Finding one of the crystals that contain rubidium with the wanted band gap

Using HSE06@PBE in GPAW, we searched among 8 crystals that contain rubidium for one whose band gap is 2.43 eV, allowing a deviation of 0.10 eV, and calculated the candidates one by one. The geometries entering these calculations come from an earlier relaxation with PBE+D3(BJ).

Below, each candidate appears with its mean atomic mass, which was available from the outset.

| candidate | structure | mean atomic mass (u) |
|---|---|---|
| Rb2CaH2Cl2 | P4/mmm | 41 |
| Rb2Na2Br2O | I4/mmm | 56 |
| Rb5PH2 | P4/mmm | 58 |
| RbBH8O7 | P-1 | 13 |
| RbNaBr2O8 | R3m | 33 |
| Rb3HI2 | P4/mmm | 85 |
| RbLiBr2O8 | R3m | 32 |
| RbKBr2O8 | R3m | 34 |

Within crystals that contain rubidium, earlier results show the mean atomic mass and the band gap moving in opposite directions for the most part, with a higher mean atomic mass mostly meaning a smaller band gap, and this informed the order of the search.

Our starting point was RbKBr2O8, for which the calculation gave 4.95 eV. The result was too high. We therefore chose a candidate with a higher mean atomic mass, Rb2Na2Br2O with 56 u, and obtained 2.44 eV. With this result the sought crystal had been found, and no further candidates were examined.